The aim is a mean nearest-neighbour distance of 2.9096 Å for Sb (R-3m), with a tolerance of 0.0010 Å. The required pressure is located by a series of PBEsol calculations in VASP 6.6.1. The settings considered here are restricted to 0, 1, 2, 3 and 4 GPa.

An initial run is made at 0 GPa and results in 2.9310 Å. It is known that pressure usually brings the atoms closer together. With the current value too high, the calculation was therefore repeated at 1 GPa, which yielded 2.9239 Å. From a straight line through the two most recent results, the target is expected at about 3.0 GPa. The run is made at 3 GPa, the nearest available setting, and gives 2.9116 Å. The change was in the correct direction but insufficient. A run further on, at 4 GPa, yields 2.9091 Å. This lies within the tolerance, and the search was concluded after four runs. An exact value of 2.9096 Å would correspond, by interpolation between the runs, to roughly 3.80 GPa.